Runs with vdW-DF-cx in SIESTA are used to find the pressure at which GeO2 (rutile) has a change in volume per atom of −4.60 %, to within 0.20 %. Calculations are available only at the following settings: 3, 6, 9 and 12 GPa.

The search begins at 3 GPa, which gives −1.40 %.

The first run was made at a setting at one end of the range, and its value was too high, so only settings on one side remain. The next run therefore uses 6 GPa, which gives −2.74 %.

The last two runs, joined by a straight line, point to about 10.2 GPa. The nearest setting that can be used is 9 GPa, giving −3.99 %.

The change was in the right direction but too small. Going on to 12 GPa gives −5.10 %.

Here the search finishes with no setting inside the tolerance. The results for 9 GPa and 12 GPa, which sit next to each other among the available settings, bracket the target of −4.60 %. The nearest result is that of 12 GPa, −5.10 %, and a linear estimate puts the target at about 10.6 GPa.

Below, the runs set out above are listed in full, in the order in which they were made.

| pressure (GPa) | change in volume (%) |
|---|---|
| 3 | −1.40 |
| 6 | −2.74 |
| 9 | −3.99 |
| 12 | −5.10 |